The target is a density of 5.958 g/cm³, within 0.100 g/cm³, among 11 crystals that contain carbon. We evaluate the candidates singly with LDA in CP2K.

Each candidate comes with a known mean atomic mass, listed below.

| candidate | structure | mean atomic mass (u) |
|---|---|---|
| Cr4GaInC2 | P-6m2 | 52.07 |
| ZnTe2C | R3m | 83.15 |
| Si5GeSnC5 | Cm | 32.65 |
| MoSiC2 | P-4m2 | 37.01 |
| Ti4CN3 | Cmmm | 30.69 |
| Zr2CN | Pmmn | 52.12 |
| YAg2B2C | I4/mmm | 56.38 |
| Si4GeSnPbC5 | Cm | 47.58 |
| La3AlC | Pm-3m | 91.14 |
| Si5Ge2C3 | Cm | 32.17 |
| Cr2AlC | P6_3/mmc | 35.75 |

Among crystals that contain carbon, a higher mean atomic mass mostly goes with a higher density, according to earlier results. The search uses this to pick the next candidate.

1. For Cr2AlC, the first candidate, we obtain a density of 5.670 g/cm³.
2. Since the value lies below the target, we choose a higher mean atomic mass and calculate MoSiC2 (37.01 u), which gives 5.404 g/cm³.
3. Contrary to the rule of thumb, MoSiC2 takes the value further from the target. The mean atomic mass alone does not decide the outcome, and we continue. Since the value lies below the target, we choose a higher mean atomic mass and calculate Si4GeSnPbC5 (47.58 u), which gives 5.978 g/cm³.

That matches the target of 5.958 g/cm³, and the search stops after three runs.